## A search of crystals of space group I-4 that contain oxygen for a chosen band gap

The question is which of 8 crystals of space group I-4 that contain oxygen has a band gap of 5.1 eV, within 0.2 eV. The band gap is calculated with r2SCAN+rVV10 in VASP, one candidate at a time. Before these calculations, each structure was relaxed with PBE. The following table lists the candidates with the mean atomic mass of each, taken as known.

```
candidate   mean atomic mass (u)
ZrHfSi2O8                  37.82
CaHfTiPbO6                 56.96
SrCaZrHfO6                 49.34
BaRuSnPbO6                 66.03
LiGeBO4                    22.05
ZrNbSi2O8                  30.69
AlNO4                      17.50
NaLaW2O8                   54.80
```

Earlier results for crystals of space group I-4 that contain oxygen point to a tendency for the band gap to be smaller when the mean atomic mass is higher, and the search makes use of this.

The calculation for ZrHfSi2O8, the first candidate, yields a band gap of 4.8 eV. That is too low, so a crystal with a lower mean atomic mass is chosen next: ZrNbSi2O8, whose mean atomic mass is 30.69 u. It gives 0.0 eV. Contrary to the rule of thumb, ZrNbSi2O8 took the result further from the target, which shows that the mean atomic mass does not decide the matter alone. The search goes on. To bring the result up, a crystal with a lower mean atomic mass is needed, and AlNO4, with a mean atomic mass of 17.50 u, gives 6.3 eV. A linear estimate through the previous two points places the target at a mean atomic mass near 20.01 u. Of the untried candidates, LiGeBO4 with 22.05 u lies closest and comes out at 5.1 eV. The result lies within the allowed deviation from the target, and this crystal ends the search.